Calculations with r2SCAN in VASP 6.6.1 were used to find the share of Se replaced by Te giving Sn4Se3S5 (R3m) a mean nearest-neighbour distance of 2.6327 Å, within 0.0030 Å. Only the settings 0, 33.3, 66.7 and 100 % were available for the runs.

The search began at 100 %, which gave 2.6793 Å. After the first run at an extreme setting gave a value that was too high, the search was limited to settings on one side. The result for 66.7 % was 2.6559 Å.

From the last two runs, a linear estimate pointed to about 34 %. At 33.3 %, the nearest setting available, the result was 2.6337 Å. This was close enough to 2.6327 Å, and the search was closed after three runs.